The aim is to find which of 10 crystals of three elements has an elastic constant C44 of 39.61 GPa, within 3.00 GPa. The elastic constant C44 is calculated for one candidate at a time with PET-OMAD-S in UPET. The following values of the volume per atom come from earlier calculations on the candidates.

| candidate | volume per atom (Å³) |
|---|---|
| Ta3Al2W3 (R32) | 16.1 |
| Al4Sb3As (I-42m) | 27.4 |
| Al3AsN2 (I-4m2) | 13.7 |
| YAlO3 (P3m1) | 11.9 |
| Cd4Te3Se (P-4m2) | 32.6 |
| Rh2W2C (R-3m) | 12.8 |
| NbRhGe (half-Heusler) | 17.2 |
| ZrSnSe4 (I-4) | 30.3 |
| MgSiAs2 (I-42d) | 23.4 |
| Hf2AgN3 (R-3m) | 13.3 |

The candidates are crystals of three elements. For such crystals of three elements, earlier results link a larger volume per atom with a lower elastic constant C44 in most cases. The choice relies on this link.

Starting with ZrSnSe4, the result is 8.91 GPa. Since the value is below the target, a crystal with a smaller volume per atom is chosen next. This is MgSiAs2 (23.4 Å³), which gives 37.75 GPa. With this result the target of 39.61 GPa is met, and the search stops after two runs.